### Screening crystals that contain selenium for a target density

The candidates are 13 crystals that contain selenium. The goal is a density of 4.9 g/cm³, within 0.1 g/cm³. Each candidate is calculated separately with LDA in VASP.

The table below gives the known mean atomic mass of each candidate.

| candidate | structure | mean atomic mass (u) |
|---|---|---|
| Sr2Bi2Se5 | P-3m1 | 109.8 |
| Sn2Pb2Te2SeS | P4/mmm | 127.3 |
| SnSeS | C2/m | 76.6 |
| TaNbAl2Se8 | C2/m | 80.0 |
| MgMn2Se4 | spinel | 64.3 |
| CsPt2Se3 | R-3m | 126.7 |
| K2Se3 | Cmc2_1 | 63.0 |
| PtSe2 | CdI2 type | 117.7 |
| La2ScFeSe6 | P4/mmm | 85.2 |
| InSe | C2/m | 96.9 |
| Zr2Ge2SeS | P4mm | 73.1 |
| Zn2SeS | P3m1 | 60.4 |
| CdHg3Pb2Se3S3 | P31m | 121.8 |

Earlier results cover crystals that contain selenium. They show that a higher mean atomic mass mostly comes with a higher density. The workflow uses this to pick candidates.

The search starts with SnSeS. The result is 5.4 g/cm³. The value is too high. MgMn2Se4 is calculated next, because its mean atomic mass of 64.3 u is lower. The result is 5.5 g/cm³. MgMn2Se4 breaks the expected tendency. Its result is further from the target than before. The mean atomic mass is therefore not the only factor. Since the value is too high, the next crystal needs a lower mean atomic mass. Zn2SeS has a mean atomic mass of 60.4 u. Its calculated value is 5.0 g/cm³. The target of 4.9 g/cm³ is met by this crystal. The search stops after three runs.